Progress report: searching crystals that contain molybdenum for a chosen mean nearest-neighbour distance

Which of the 14 crystals that contain molybdenum reaches a mean nearest-neighbour distance of 2.4033 Å, within 0.0100 Å? We answer this by calculating candidates one at a time with r2SCAN+D3(BJ) in VASP 6.6.1.

For each candidate we already know the mean atomic mass, as shown below.

```
candidate          mean atomic mass (u)
TiNb2MoSe8 (Pmm2)                    80
WMoP2I2 (Pmc2_1)                     99
MoTeS (P6_3mc)                       85
MoTe2 (P2_1/m)                      117
VWMo2S8 (Pmm2)                       57
ReMoS4 (Cm)                          68
VReMo2S8 (Imm2)                      57
Hf2Mo2Te5S3 (Pm)                    107
TaMoSe2S2 (P-6m2)                    83
WMo3S8 (Imm2)                        61
Hf2WMoSe3S5 (Pm)                     86
Mo4Se7S (R3m)                        81
WMoSe4 (P-3m1)                       99
VMo3Te8 (Pm)                        113
```

Among crystals that contain molybdenum, a higher mean atomic mass has mostly gone together with a larger mean nearest-neighbour distance in earlier results. That trend helps decide which candidate to try next.

The search begins with MoTe2, with a mean nearest-neighbour distance of 2.7328 Å. The result is above the target, which points to a crystal with a lower mean atomic mass. Next is WMo3S8 (61 u), giving 2.4001 Å. With this value inside the tolerance, the search is complete and this crystal is the answer.